The aim is a bulk modulus of 82 GPa, within 7 GPa, among 11 crystals that contain aluminium. Each candidate gets its own PET-OMAD-S calculation in UPET 0.3.1.

Earlier calculations already give the mean nearest-neighbour distance of every candidate, listed below.

```
candidate          mean nearest-neighbour distance (Å)
LiAl (Fd-3m)                                    2.7358
Sc2AlN3 (C2/m)                                  2.1167
Al6GaBAs8 (P-42m)                               2.3482
AlGa3P4 (R3m)                                   2.3567
Al3Ga3InSb7 (Cm)                                2.6617
Al2In3As5 (Imm2)                                2.5206
Sc5Al2N7 (C2/m)                                 2.1403
AlAs (wurtzite)                                 2.4563
AlGa2In3AsP5 (P1)                               2.4165
Al3Ir (P-6m2)                                   2.6206
InAlN2 (Pmc2_1)                                 1.9604
```

Guiding the choice: in earlier results for crystals that contain aluminium, those with a larger mean nearest-neighbour distance mostly had a lower bulk modulus.

For InAlN2, the first candidate, the calculated bulk modulus is 161 GPa.

Too high. Next is AlGa3P4, which has a larger mean nearest-neighbour distance (2.3567 Å), giving 80 GPa.

This is the crystal we were looking for, so the search stops here.